# Pressure and the density of CuPd (CsCl type)

This section determines the pressure at which the density of CuPd (CsCl type) reaches 11.548 g/cm³, within 0.040 g/cm³, using PET-OMAD-S calculations in UPET. Runs can be carried out at 0, 4, 8, 12 and 16 GPa, and at no other setting.

At 0 GPa, the initial run gives 10.868 g/cm³. Physical reasoning fixes the next step. The present value is too low, and pressure raises the density, so the search continues with 4 GPa, giving 11.115 g/cm³. Following a straight line through the two latest results leads to about 11.0 GPa. The nearest setting, 12 GPa, produces 11.548 g/cm³. This value lies within the tolerance of the target, so the search stops here.